# Search over share of N replaced by P for a target lattice parameter c in BN (Fmm2)

Below, the share of N replaced by P is varied for BN (Fmm2) until its lattice parameter c lies within 0.06 Å of 4.34 Å. The calculations were done in VASP with r2SCAN+rVV10. Calculations are available only at the following settings: 0, 25, 50, 75 and 100 %.

We start at 50 %, which gives 5.03 Å.

That is too high, and one run alone does not show which way to go, so a second run is made at 100 %. It gives 5.53 Å.

That moved away from the target, so we turn around and try 0 %, which gives 4.33 Å.

The result lies within the tolerance, and no further runs are needed.

All runs mentioned above appear in the table below, listed in the order in which they were made.

```
share replaced (%)	c (Å)
50	5.03
100	5.53
0	4.33
```